### Search among crystals of three elements for a target degree of spin polarisation near the Fermi level

Calculations with PBE+D2 in Quantum ESPRESSO are made for one candidate after another, to find which of 12 crystals of three elements has a degree of spin polarisation near the Fermi level of 64.7 % within 2.0 %. The structures used were those relaxed previously with PBEsol, a separate method. For all candidates the mean atomic mass is known in advance, as listed here.

```
candidate  structure  mean atomic mass (u)
ZnFe3C         Pm-3m                 48.99
FeCoNi2         R-3m                 58.04
MnCuPd2      Heusler                 82.83
MnPd2As      Heusler                 85.67
Sr2RhO4       I4/mmm                 48.88
LiMnPd2      Heusler                 68.68
Co8SiN         P-42m                 51.36
FeCoNi          P3m1                 57.82
MnPd2Sb      Heusler                 97.38
CoNi2Cu          R3m                 59.97
AlFe3C         Pm-3m                 41.31
CoNi2Ru         R-3m                 69.35
```

Earlier results for crystals of three elements show that those with a higher mean atomic mass mostly have a lower degree of spin polarisation near the Fermi level. This guides the choice of candidates.

For the first candidate, FeCoNi, the degree of spin polarisation near the Fermi level is found to be 67.5 %.

The value lies above the target. The next candidate has a higher mean atomic mass: CoNi2Cu, at 59.97 u, which gives 65.0 %.

The crystal therefore meets the requirement, and the search stops after two runs.